## The biaxial strain in the (001) plane at which SrZrSi2 (Amm2) has the wanted volume per atom

Goal: find the biaxial strain in the (001) plane at which SrZrSi2 (Amm2) has a volume per atom of 21.84 Å³ (±0.01 Å³). All runs used PBEsol in the unnamed code. Runs are only available at -0.5, 0, +0.5 and +1 %.

First run at +0.5 %, result 21.95 Å³. So far the result is too high. Because stretching a crystal usually gives it more volume, the setting moves to -0.5 %, which gives 21.84 Å³. That meets the target of 21.84 Å³ within the tolerance, so no further runs are needed.